**Crystals of three elements selected by their volume per atom**

Using optB86b-vdW+U in VASP, we calculate the volume per atom of 14 crystals of three elements one at a time until one reaches 18.75 Å³, within 0.70 Å³. For every candidate, the mean atomic mass is known in advance and is given in the following table.

| candidate | mean atomic mass (u) |
|---|---|
| Zn2SeS (R3m) | 60.4 |
| SiPb6O8 (F-43m) | 93.3 |
| SiSn6O8 (F-43m) | 57.9 |
| LiGaO2 (P4mm) | 27.2 |
| MgZnO2 (P-3m1) | 30.4 |
| SiGe6O8 (F-43m) | 39.5 |
| AlCuO2 (P6_3/mmc) | 30.6 |
| Hg2SeS (R3m) | 128.1 |
| GaCuO2 (P6_3/mmc) | 41.3 |
| ZnGeP2 (I-42d) | 50.0 |
| GaInO2 (P4mm) | 54.1 |
| MgSnO2 (P4mm) | 43.8 |
| Cd2SeS (R3m) | 84.0 |
| ZnSnO2 (P4mm) | 54.0 |

The choice of candidates is guided by earlier results for crystals of three elements, in which a higher mean atomic mass usually came with a larger volume per atom. The search starts with GaInO2, whose volume per atom is found to be 15.93 Å³. Being below the target, this result leads us to Zn2SeS, which has a higher mean atomic mass of 60.4 u. The calculation returns 20.55 Å³. A linear estimate from the last two results suggests a mean atomic mass near 57.9 u. The closest remaining candidate is SiSn6O8, with 57.9 u, which yields 18.38 Å³. This crystal is therefore the one being looked for, and the search stops.